The aim is to find the thickness of a film with (11-20) faces that brings the electron affinity of ZnHgSeS (R3m) to 3.8 eV within 0.1 eV, using r2SCAN calculations performed in the unnamed plane-wave code. Before these calculations, all structures were relaxed with PBEsol. The available runs are restricted to the settings 4.1, 8.1, 12.2 and 16.3 Å.

The first run, at 12.2 Å, gives 4.6 eV. As the value is too high and its dependence on the setting is not yet known, the next run is placed at 4.1 Å. It gives 3.8 eV. The result agrees with the target of 3.8 eV within the tolerance, so no further run is needed.